The target is a volume per atom of 12.06 Å³, with a tolerance of 0.70 Å³. There are 9 crystals that contain indium to choose from. Each volume per atom comes from a PET-OMAD-S calculation in UPET 0.3.1.

The mean atomic masses of all candidates are known in advance. They are shown below.

| candidate | mean atomic mass (u) |
|---|---|
| In2Au3SnBi3 (P3m1) | 174.02 |
| ScInN2 (I-42d) | 46.95 |
| In2O3 (Ia-3) | 55.53 |
| In8Sb3As4P (R3m) | 100.91 |
| LiIn2CuTe4 (I-4) | 101.32 |
| Zn2GaIn3O8 (R-3m) | 48.07 |
| AlInAs2 (R3m) | 72.91 |
| Cs2RbInF6 (Fm-3m) | 58.01 |
| GaInN2 (Pmc2_1) | 53.14 |

Among crystals that contain indium, a higher mean atomic mass usually goes with a larger volume per atom. The search uses this to pick the next candidate.

1. For In2Au3SnBi3, the first candidate, the volume per atom is 26.17 Å³.
2. The last result is too high. A lower mean atomic mass should help, so In8Sb3As4P (100.91 u) is calculated. It gives 30.17 Å³.
3. The result for In8Sb3As4P moved away from the target, against the rule of thumb. So the mean atomic mass is not all that counts. The search goes on. Since the value is too high, I pick Zn2GaIn3O8, whose mean atomic mass is lower at 48.07 u. Result: 12.14 Å³.

The search is complete after three runs. This crystal meets the target.